### Screening crystals of three elements for a target value of band gap

The question here is which of 10 crystals of three elements has a band gap of 1.322 eV, within 0.200 eV. The band gap is calculated with HSE06 in VASP 6.6.1, for one candidate at a time. All structures had first been relaxed with r2SCAN, and the present calculations were carried out on these relaxed structures.

Each candidate's mean atomic mass is known beforehand, as the following table shows.

| candidate | structure | mean atomic mass (u) |
|---|---|---|
| Sr3Cd2O5 | Immm | 57 |
| Ta3SiGe4 | P-43m | 108 |
| HfMoN2 | P-3m1 | 76 |
| Hf2SeN2 | P-3m1 | 93 |
| Ba2SrO3 | Cmcm | 68 |
| HfSnO4 | R-3m | 60 |
| HfSiC2 | R3m | 58 |
| Cu3AsSe4 | Pmm2 | 73 |
| Ca3SiS | P3m1 | 36 |
| NaNbO3 | cubic perovskite | 33 |

Earlier results for crystals of three elements show that those with a higher mean atomic mass mostly have a smaller band gap. This guides the choice among the candidates.

1. For the first candidate, Sr3Cd2O5, the band gap is found to be 0.984 eV.
2. The value is below the target, and the next candidate is therefore Ca3SiS, whose mean atomic mass of 36 u is lower. Its result is 1.463 eV.

This meets the target 1.322 eV within the tolerance, and the search among the crystals concludes after two runs.